To determine which of 13 crystals of three elements has a band gap of 1.47 eV (tolerance 0.10 eV), successive WC calculations were performed in PySCF 2.15.1, one candidate at a time. All calculations were carried out on structures relaxed beforehand with PBEsol.

Below, the candidates are listed together with their previously known mean atomic mass.

| candidate | mean atomic mass (u) |
|---|---|
| TiSnO3 (cubic perovskite) | 42.9 |
| Ba3Hf3Al2 (P-4m2) | 125.2 |
| AlInP2 (P-4m2) | 50.9 |
| Zn2CdTe3 (P3m1) | 104.3 |
| BaSO3 (P2_1/m) | 43.5 |
| Eu2Al3In (R-3m) | 83.3 |
| SiSnC2 (P-4m2) | 42.7 |
| Y3InN (Pm-3m) | 79.1 |
| SiSn3C4 (P-43m) | 54.0 |
| ZrHfN2 (P4/mmm) | 74.4 |
| SrHfO3 (P4mm) | 62.8 |
| Li2Ag3Au3 (P-6m2) | 116.0 |
| AlGa7N8 (P-4m2) | 39.2 |

Among crystals of three elements, earlier results show that a higher mean atomic mass generally goes with a smaller band gap. This trend guided the choice of candidates.

The initial candidate was Ba3Hf3Al2, whose band gap came out at 0.00 eV. The result lies below the target. The next candidate, Zn2CdTe3, has a lower mean atomic mass (104.3 u) and gave 0.84 eV. Linear estimation from the two most recent results points to a mean atomic mass of about 88.6 u. Among the remaining crystals, Eu2Al3In, with 83.3 u, is closest and gave 0.00 eV. Eu2Al3In did not follow the expected trend and moved the result away from the target. Since the mean atomic mass evidently does not account for everything, further candidates were calculated. With the result below the target, the search moved to AlInP2, whose mean atomic mass is lower at 50.9 u, and obtained 1.50 eV. As the value lies within the tolerance, this is the crystal sought, found after four runs.